**Determination of the strain along [11-20] under uniaxial stress at which HfSnPb2O6 (R3m) attains a specified volume per atom**

The aim is a volume per atom of 13.83 Å³ (tolerance 0.01 Å³) for HfSnPb2O6 (R3m), to be reached by adjusting the strain along [11-20] under uniaxial stress. All runs are carried out with UPET at the PET-MAD-S 1.6 level. The available settings are restricted to -4.5, -3, -1.5 and 0 %.

At 0 %, a value of 14.07 Å³ is obtained. A value that is too high has been obtained up to this point. Given that stretching a crystal usually gives it more volume, the next run is made at -3 %. The result is 13.91 Å³. A straight line through the last two runs reaches the target at about -4.5 %. The nearest available setting, -4.5 %, gives 13.83 Å³. The tolerance is met, and no further runs are needed. In all, three runs were made.